Among 9 crystals of space group P6_3/m, I look for one whose elastic constant C12 is 43 GPa within 4 GPa. Each candidate gets its own PET-MAD-S 1.6 calculation in UPET 0.3.1. Earlier calculations provide the mean nearest-neighbour distance for all candidates, as follows.

```
candidate  mean nearest-neighbour distance (Å)
Ti3S4                                     2.43
Sc3Ru2                                    2.65
Nb3Se4                                    2.61
Sn3P4                                     2.51
Nb3S4                                     2.49
Ge3N4                                     1.83
Nb3Te4                                    2.80
Ge3Sb4                                    2.70
Hf3Ru2                                    2.62
```

Earlier results for crystals of space group P6_3/m show that those with a larger mean nearest-neighbour distance mostly have a smaller value of elastic constant C12. I use this to choose the next candidate. The search begins with Sn3P4. Its elastic constant C12 is 38 GPa. That is too low, so I take a crystal with a smaller mean nearest-neighbour distance next: Nb3S4, whose mean nearest-neighbour distance is 2.49 Å. It gives 40 GPa. This is the crystal I was looking for, so the search ends here.